The question is which biaxial strain in the (001) plane gives InP (zinc blende) a strain normal to the plane of 1.24 %, to within 0.30 %. I answered it with CHGNet 0.3.0 calculations in the chgnet package. Runs are only available at -2, -1, +1 and +2 %.

The first run, at +1 %, gives −1.65 %. Since a crystal that is stretched in a plane usually gets thinner across it and the value so far is too low, −1 % is the next setting to try. It gives 1.29 %. Close enough to 1.24 %, so that ends the search after two runs. An interpolation between the runs puts exactly 1.24 % at about −0.97 %.